Selecting from crystals that contain antimony by effective electron mass

This search goes through 12 crystals that contain antimony to find one whose effective electron mass is 0.51 mₑ, within 0.02 mₑ. Candidates are run one at a time with LDA in SIESTA 5.4.2. Before these calculations, the structures had been relaxed with r2SCAN. For each candidate, the minimum direct gap is already available from earlier calculations. The values are as follows.

```json
[
  {"candidate": "K3SbS4", "structure": "I-43m", "minimum direct gap (eV)": 2.17},
  {"candidate": "Al5SbAs4", "structure": "Imm2", "minimum direct gap (eV)": 0.90},
  {"candidate": "Sr2Ca2BiSbO", "structure": "I4mm", "minimum direct gap (eV)": 0.96},
  {"candidate": "Al4Ga2Sb5As", "structure": "Cm", "minimum direct gap (eV)": 0.42},
  {"candidate": "Li3SbO4", "structure": "P-43n", "minimum direct gap (eV)": 2.39},
  {"candidate": "Li3SbS4", "structure": "I-43m", "minimum direct gap (eV)": 1.69},
  {"candidate": "K3SbCl6", "structure": "Fm-3m", "minimum direct gap (eV)": 3.21},
  {"candidate": "Al2SbAs", "structure": "Pmm2", "minimum direct gap (eV)": 0.91},
  {"candidate": "Na3SbO4", "structure": "P-43n", "minimum direct gap (eV)": 2.32},
  {"candidate": "K3SbO4", "structure": "P-43n", "minimum direct gap (eV)": 2.69},
  {"candidate": "Al4SbAs2P", "structure": "R3m", "minimum direct gap (eV)": 0.70},
  {"candidate": "CsRbAgSbCl6", "structure": "F-43m", "minimum direct gap (eV)": 2.26}
]
```

In earlier results for crystals that contain antimony, the effective electron mass has mostly been larger where the minimum direct gap is larger, so the minimum direct gap serves as a guide for picking candidates.

First up is K3SbS4, with a result of 0.45 mₑ. The result is below the target. We move to a crystal with a larger minimum direct gap, Li3SbO4 at 2.39 eV, and obtain 0.50 mₑ. This crystal therefore meets the target of 0.51 mₑ, and the search is complete after two runs.